**Minimum direct gap across crystals of space group I-4m2 that contain phosphorus**

There are 8 crystals of space group I-4m2 that contain phosphorus to choose from. We want one whose minimum direct gap is 1.83 eV, to within 0.07 eV. The minimum direct gap is calculated for each candidate in turn, with VASP at the HSE06 level. Structure relaxation was done separately, with r2SCAN. For all candidates, the mean atomic mass is known in advance:

| candidate | mean atomic mass (u) |
|---|---|
| In3P2N | 70.1 |
| Ga3In2P5 | 59.4 |
| Ga3AsP2 | 57.7 |
| AlGa2AsP2 | 50.5 |
| AlB2AsP2 | 30.9 |
| Al3AsP2 | 36.3 |
| In3SbP2 | 88.0 |
| In3AsP2 | 80.2 |

In earlier results for crystals of space group I-4m2 that contain phosphorus, candidates whose mean atomic mass is higher mostly have a minimum direct gap that is smaller. We rely on this when choosing. First up is Ga3AsP2, with a minimum direct gap of 2.21 eV. The result is above the target. The next candidate should have a higher mean atomic mass. We take In3P2N, whose mean atomic mass is 70.1 u, and get 0.34 eV. Drawing a straight line through the last two results gives a mean atomic mass of about 60.2 u. We pick Ga3In2P5, whose mean atomic mass of 59.4 u is closest. It gives 1.94 eV. Status: finished, no crystal found. From the results and the search rule, the wanted crystal would need a mean atomic mass from 59.4 u to 70.1 u. No remaining candidate has a mean atomic mass in that span. The closest value was the one for Ga3In2P5, at 1.94 eV.